# Matching a wanted density of states near the Fermi level across crystals that contain ruthenium

The task: find one of 10 crystals that contain ruthenium whose density of states near the Fermi level is 0.363 states/eV per atom, within 0.040 states/eV per atom. We calculate candidates one by one with rVV10 in VASP. The geometries are those relaxed with r2SCAN, not with the method used for the values.

The mean atomic mass of every candidate is already known. The table lists it.

```
candidate           mean atomic mass (u)
TaNbRu2 (P4/mmm)                   119.0
TiTaCo3Ru3 (P-4m2)                  88.6
RuB2 (Pmmn)                         40.9
Ba2ZrRuO6 (P4/mmm)                  56.3
RhRu2 (C2/c)                       101.7
TaCo3Ru3Mo (P-4m2)                  94.6
SrRuO3 (I4/mcm)                     47.3
TaNbCo3Ru3 (P-4m2)                  94.2
Sr2RuSnO6 (P4/mmm)                  49.1
Fe7Ru (Fm-3m)                       61.5
```

For crystals that contain ruthenium, earlier results link the two properties: when the mean atomic mass is higher, the density of states near the Fermi level is mostly higher. We choose candidates with this in mind.

The search begins with Fe7Ru, at a density of states near the Fermi level of 1.650 states/eV per atom.

The result lies above the target. The next candidate needs a lower mean atomic mass. We take RuB2 (40.9 u) and get 0.217 states/eV per atom.

The last two results give a linear estimate: a mean atomic mass of about 43.0 u. We take SrRuO3, at 47.3 u, as the nearest remaining candidate. It gives 0.389 states/eV per atom.

This crystal meets the target. No further calculation is needed.